Target: band gap of 4.76 eV (tolerance 0.20 eV). Candidates: 9 crystals that contain fluorine. Method: G0W0@PBE, VASP, one candidate per run. Structure relaxation was carried out with PBEsol prior to the calculations reported here. The candidates and their known mean atomic mass:

| candidate | structure | mean atomic mass (u) |
|---|---|---|
| Na2HF | P4/mmm | 16.50 |
| PbClF | P4/nmm | 87.22 |
| ZrHfN2F2 | P-4m2 | 55.95 |
| ZnCdF4 | Cmmm | 42.30 |
| SrCd3F8 | Pm-3m | 48.07 |
| YOF | R-3m | 41.30 |
| KNaMgF4 | I4mm | 23.20 |
| GaF3 | R-3c | 31.68 |
| LiAlF4 | Cmmm | 18.32 |

Earlier results for crystals that contain fluorine show that those with a higher mean atomic mass mostly have a smaller band gap. This guides the choice of candidates. Candidate 1: SrCd3F8, result 6.11 eV. The result exceeds the target. The next choice, ZrHfN2F2, has a higher mean atomic mass of 55.95 u and gives 4.75 eV. Search complete: this crystal meets 4.76 eV.